For ZrTi2TaSi4 (Pmmm), the question is which pressure gives a lattice parameter a of 3.5871 Å within 0.0030 Å. It is answered with PBEsol calculations, run in VASP. Only the settings 0, 2, 4, 6 and 8 GPa are available for runs.

Starting at 2 GPa, the calculation gives 3.6276 Å.

Here the value is too high, and pressure usually shortens the lattice parameters. This points to 6 GPa as the next setting, which yields 3.5992 Å.

A linear estimate from the last two results places the target near 7.7 GPa, so the next run is at 8 GPa, the closest setting. It gives 3.5854 Å.

This is within the tolerance of the target, so the search ends after three runs.